We searched for the strain along [010] under uniaxial stress that gave TiWO5 (Pmn2_1) a band gap of 1.502 eV, within 0.030 eV. The calculations used PBE in VASP. The available settings were -2, -1, 0, +1 and +2 %. No others could be used.

The search began at +1 %, which gave 1.367 eV.

The value lay below the target. One run could not tell us which way to move. At +2 %, we got 1.498 eV. The result was close enough to the target of 1.502 eV. The search ended after two runs.